At which biaxial strain in the (010) plane does the volume per atom of Zn2PdRu (Pmm2) come to 14.032 Å³, within 0.010 Å³? We determine this with PET-MAD-S 1.6 in UPET. The available settings are -0.5, 0, +0.5 and +1 %, and no others.

We start at 0 % and obtain 13.883 Å³. The current result is too low. It is known that stretching a crystal usually gives it more volume. The search accordingly steps to +1 %, where the value becomes 14.031 Å³. The result meets the target within the tolerance, and the search stops after two runs.